### The share of S replaced by Te at which Zn5CdSe3S3 (Cm) reaches a chosen lattice parameter c

Using PET-OMAD-S as run in UPET 0.3.1, calculations are performed for Zn5CdSe3S3 (Cm) at several values of the share of S replaced by Te until its lattice parameter c lies within 0.020 Å of 7.236 Å. Runs can be carried out only at 0, 33.3, 66.7 and 100 %, so the answer has to be found among these settings.

Starting at 33.3 %, the calculation returns 7.001 Å.

This falls short of the target. To learn which way the setting has to go, a second run is made at 100 %, giving 7.249 Å.

The value now agrees with the target of 7.236 Å within the tolerance, and the search is complete after two runs.